Finding the pressure that gives Si3Ge (P2_1/m) a chosen lattice parameter b

The question here is at which pressure the lattice parameter b of Si3Ge (P2_1/m) reaches 3.87 Å, to within 0.01 Å. We answer it with r2SCAN calculations in GPAW. Only a fixed set of settings is available for the runs, namely 0, 1.5, 3 and 4.5 GPa.

We begin at 3 GPa and obtain 3.83 Å.

The result so far is too low. Since pressure usually shortens the lattice parameters, the next setting should lie on the side that corrects this, so we ran 1.5 GPa, which gave 3.85 Å.

Assuming the result changes linearly through the last two runs, the target lies at about 0.0 GPa. Using the nearest possible setting, 0 GPa, we obtain 3.87 Å.

This result meets the target within the tolerance, so we stopped the search at this point.